# Screening crystals of space group C2 for a target density

The search looks among 13 crystals of space group C2 for one with a density of 7.539 g/cm³, to within 0.200 g/cm³. Candidates are calculated one after the other with PBE in SIESTA 5.4.2.

The mean atomic mass of each candidate is already known and is listed below:

\begin{tabular}{lr}
\hline
candidate & mean atomic mass (u) \\
\hline
TaGaAs & 108.5 \\
Ta2ZnO6 & 58.1 \\
Zn2CdO3 & 48.5 \\
Zr2HfO6 & 50.8 \\
HfTi & 113.2 \\
AlGaP2O8 & 23.9 \\
Li2AlInW4O16 & 47.8 \\
Si2GeO6 & 25.0 \\
Zn2SnO3 & 49.6 \\
CuAuSi4Sn4 & 84.8 \\
HfCoNiSi2 & 70.5 \\
Al3InAs2P2 & 50.9 \\
In3As2P & 87.5 \\
\hline
\end{tabular}

For crystals of space group C2, earlier results suggest that the density is mostly higher where the mean atomic mass is higher. The choice of candidates follows this trend.

For the first candidate, TaGaAs, the result is 10.780 g/cm³.

That is too high, so a crystal with a lower mean atomic mass comes next: HfCoNiSi2, whose mean atomic mass is 70.5 u. It gives 8.623 g/cm³.

By a linear estimate from the last two results, the target lies near a mean atomic mass of 51.4 u. The closest remaining candidate is Al3InAs2P2 (50.9 u), which gives 3.575 g/cm³.

A linear estimate places the target at a mean atomic mass of about 66.3 u. The nearest candidate still available is Ta2ZnO6, with 58.1 u, and its result is 7.517 g/cm³.

That matches the target of 7.539 g/cm³, and the search stops with this crystal.